The question addressed here is what strain along a shortest lattice vector under uniaxial stress gives MnNiP2S6 (single layer) an electron affinity of 5.092 eV, to within 0.004 eV. Each step is a calculation with PBE, carried out in VASP 6.6.1. The available settings are limited to -2, -1, 0, +1 and +2 %.

Starting at +2 %, the value obtained is 5.173 eV. The first run used a setting at one end of the available range, and its value was too high. Only settings on one side therefore remain, and the next is 0 %, which gives 5.114 eV. Drawing a straight line through the last two results puts the target near −0.7 %. At −1 %, the nearest setting available, the value is 5.103 eV. A straight line through the last two runs reaches the target at about −2.0 %. The nearest available setting is −2 %, which gives 5.092 eV. This is within the tolerance of the target, so the search ends here.

All of the runs described above are given in the following table, in the order in which they were made.

| strain (%) | electron affinity (eV) |
|---|---|
| 2 | 5.173 |
| 0 | 5.114 |
| −1 | 5.103 |
| −2 | 5.092 |